Which of 11 films that contain zinc has an electron affinity of 4.26 eV, within 0.05 eV? We calculate the electron affinity with PBE in VASP, one candidate after another. For each candidate, the mean nearest-neighbour distance is already known from earlier calculations:

```
candidate,crystal structure,film,mean nearest-neighbour distance (Å)
MgZnF4(100),Cmmm,13.4 Å,2.00
ZnSiN2(11-20),R3m,6.2 Å,1.76
HgZnTe2(11-20),P3m1,9.0 Å,2.68
Mg2ZnCdO4(11-20),P3m1,8.4 Å,1.98
MgZnTe2(100),Pmn2_1,6.7 Å,2.67
Zn4HgTeSe4(100),Imm2,6.3 Å,2.50
Zn2CdS3(100),Cmc2_1,11.9 Å,2.35
Zn2Hg3Te4Se(010),Cm,9.0 Å,2.64
ZnBi2O6(001),P4_2/mnm,19.9 Å,2.10
Mg3Zn2O5(0001),–,"11 Å, Zn at the surface",2.03
ZnCd2Te3(100),I-4m2,4.6 Å,2.70
```

For films that contain zinc, earlier results link a larger mean nearest-neighbour distance to a mostly smaller electron affinity, and the search relies on this link. We begin with Mg2ZnCdO4(11-20), which gives 4.15 eV. Since the result is too low, the next candidate has a smaller mean nearest-neighbour distance. We choose ZnSiN2(11-20) (1.76 Å) and obtain 4.24 eV. This crystal is the one the search looks for, so it ends here.